This section asks what share of Ge replaced by Se brings the distance to the site's neighbours of GeO2 (rutile) to 1.979 Å. A tolerance of 0.003 Å applies, and the calculations use HISS in the unnamed plane-wave code. No settings other than 0, 6.25, 12.5 and 25 % can be run.

At 0 %, the first calculation gives 1.872 Å. The first run used an extreme setting, and its value was too low. Only settings on one side therefore remain. The next run uses 6.25 %. It gives 1.973 Å.

The last change brought the value closer without reaching the target. A further step to 12.5 % gives 1.974 Å. The direction was correct, but the step was too short. The search continues at 25 %, which yields 1.981 Å. With this value the target is reached within the tolerance. The search is complete.

The table below lists all runs described above. They appear in the order in which they were made.

| share replaced (%) | mean distance to neighbours (Å) |
|---|---|
| 0 | 1.872 |
| 6.25 | 1.973 |
| 12.5 | 1.974 |
| 25 | 1.981 |